Search over pressure for a wanted lattice parameter b of Ti3NbSi2Ge2 (Pmmm)

Using CP2K with PBE, the search determines the pressure at which the lattice parameter b of Ti3NbSi2Ge2 (Pmmm) equals 4.5373 Å, within a tolerance of 0.0070 Å. Runs are possible only at the following settings: 0, 2.5, 5 and 7.5 GPa.

Starting at 0 GPa, the workflow obtains 4.5859 Å.

The latest result is too high. The next setting is taken from the side indicated by the fact that pressure usually shortens the lattice parameters, so the search proceeds to 5 GPa, where the value is 4.4848 Å.

A linear estimate based on the last two runs gives about 2.4 GPa, and the run at the nearest available setting, 2.5 GPa, results in 4.5337 Å.

With this, the target of 4.5373 Å is met within the tolerance, and no further runs are needed.

Taken together, the runs described in this section are summarised below in the order in which they were made.

```
pressure (GPa)	b (Å)
0	4.5859
5	4.4848
2.5	4.5337
```